The aim is to find, among 12 crystals that contain tin, one with an estimated Vickers hardness of 4.79 GPa, give or take 0.08 GPa. Candidates are calculated one by one with GFN1-xTB in tblite. From previous calculations, the bulk modulus of every candidate is known. The table lists them.

```
candidate,structure,bulk modulus (GPa)
SiSn,C2/m,66.3
Si5Sn3,C2/c,76.3
Si3Ge2SnC2,P3m1,98.8
Si5Ge6Sn,P3m1,72.2
GeSn,P-3m1,54.7
Si3Sn,Cmcm,79.8
Si3Sn,C2/m,83.6
Ge3Sn,Cm,67.8
Si5GeSn2,Cmm2,70.7
Si5SnN8,R-3m,230.0
Si5Ge6Sn,Pmm2,74.9
Si6GeSn,R3m,82.3
```

Earlier results for crystals that contain tin show that those with a higher bulk modulus mostly have a higher estimated Vickers hardness, which helps guide the choice.

For the first candidate, Si5Ge6Sn (Pmm2), the calculated estimated Vickers hardness is 5.45 GPa. Too high, so the next pick has a lower bulk modulus. That is Si5GeSn2, at 70.7 GPa, and it comes out at 4.78 GPa. This crystal fits the target, and the search ends here.